This entry searches 13 films with (100) faces that contain arsenic for an electron affinity of 4.112 eV, allowing a deviation of 0.080 eV. Each candidate is calculated separately with PBEsol in VASP 6.6.1. Earlier calculations provide the band gap for every candidate. These values are given in the following table.

| candidate | crystal structure | film | band gap (eV) |
|---|---|---|---|
| GaInAs2(100) | Pmn2_1 | 4.2 Å | 1.5 |
| Ga3Sb2As(100) | I-4m2 | 10.6 Å | 0.4 |
| Ga4InAs5(100) | I-4 | 18.2 Å | 0.8 |
| Al3Ga2As3P2(100) | Imm2 | 4.0 Å | 1.7 |
| In5As4P(100) | I-4m2 | 4.3 Å | 1.5 |
| BaCdAsF(100) | P4/nmm | 4.4 Å | 0.8 |
| Al2InAs3(100) | I-4m2 | 6.2 Å | 0.2 |
| Ca4As2O(100) | I4/mmm | 4.5 Å | 1.1 |
| Ga2AsCl(100) | Pmn2_1 | 6.0 Å | 0.7 |
| Ga5As2P3(100) | C2 | 17.5 Å | 1.0 |
| AlIn2As3(100) | I-4m2 | 10.5 Å | 0.7 |
| AlGa4As4P(100) | I-4m2 | 6.0 Å | 0.1 |
| In4AsPN2(100) | – | 8 Å, As at the surface | 0.9 |

For films with (100) faces that contain arsenic, previous results indicate that the electron affinity is mostly smaller where the band gap is larger. The choice of the next candidate is based on this trend. Starting with Al3Ga2As3P2(100), one obtains an electron affinity of 3.712 eV. The value lies below the target. The search therefore turns to GaInAs2(100), whose band gap of 1.5 eV is smaller, and obtains 3.681 eV. The result for GaInAs2(100) moved away from the target, contrary to the rule of thumb. The band gap is therefore not the only factor, and the search continues. Since the value is too low, Ca4As2O(100) is calculated next, its band gap (1.1 eV) being smaller. The result is 2.150 eV. The calculation for Ca4As2O(100) does not follow the rule of thumb, as the result moves away from the target. Other factors besides the band gap are evidently involved, and further candidates are considered. As the result falls short of the target, the next candidate should have a smaller band gap. AlGa4As4P(100), with 0.1 eV, gives 4.981 eV. The last two results, joined by a straight line, suggest a band gap of about 0.4 eV. Among the candidates not yet calculated, Ga3Sb2As(100) (0.4 eV) is closest. It gives 4.155 eV. Since this result is within the tolerance, the crystal in question is the one looked for.